This search looks for a density of 5.59 g/cm³, within 0.20 g/cm³, among 8 crystals of three elements. Each candidate is calculated in turn, using r2SCAN in VASP 6.6.1.

The mean atomic mass is already known for each candidate:

```
candidate     structure  mean atomic mass (u)
AgPd2Sn2           P3m1                   112
YScO3              P3m1                    36
IrTeSe               Cm                   133
Zr3Ni3Sb4         I-43d                    94
CaIn2Si2           P4mm                    65
ScBN2               R3m                    21
VFeBi      half-Heusler                   105
La2Hf2O7          Fd-3m                    68
```

In earlier results for crystals of three elements, the mean atomic mass and the density mostly rise together. A higher mean atomic mass points to a higher density. This guides the search. Candidate 1 is CaIn2Si2, with a result of 3.88 g/cm³. Too low. We pick a candidate with a higher mean atomic mass, Zr3Ni3Sb4 (94 u). The result is 8.28 g/cm³. A straight line through the last two results points to a mean atomic mass of about 76 u. So La2Hf2O7, with 68 u, is next. This gives 8.00 g/cm³. After three runs, the search stopped without a hit. The expected range for the mean atomic mass is 65 u to 68 u. This follows from the results and the rule used to pick candidates. No untried candidate is inside this range. The best result was 3.88 g/cm³, for CaIn2Si2.